**Determination of the share of Bi replaced by As at which AlGaBi2 (P-4m2) attains a given mean nearest-neighbour distance**

The question to be answered is at which share of Bi replaced by As the mean nearest-neighbour distance of AlGaBi2 (P-4m2) reaches 2.5306 Å, within 0.0100 Å. It is answered by calculations with PBEsol in SIESTA 5.4.2. Only a limited set of settings is available for the calculations, namely 0, 25, 50, 75 and 100 %.

At 25 %, the calculation yields 2.5974 Å. A value above the target is obtained, and a second point is needed to see the trend. At 75 %, the result is 2.5035 Å.

If the last two points are joined by a straight line, the target is met at roughly 61 %. At 50 %, the nearest setting that can be used, the result is 2.5520 Å. Between 50 % and 75 %, which are neighbours among the available settings, the result passes through 2.5306 Å. Neither value is within the tolerance, however. The setting 50 % comes closest, giving 2.5520 Å. If a straight line is drawn between the two results, the target is met at about 61 %.

The runs are collected in the following table, in the order in which they were made.

| share replaced (%) | mean nearest-neighbour distance (Å) |
|---|---|
| 25 | 2.5974 |
| 75 | 2.5035 |
| 50 | 2.5520 |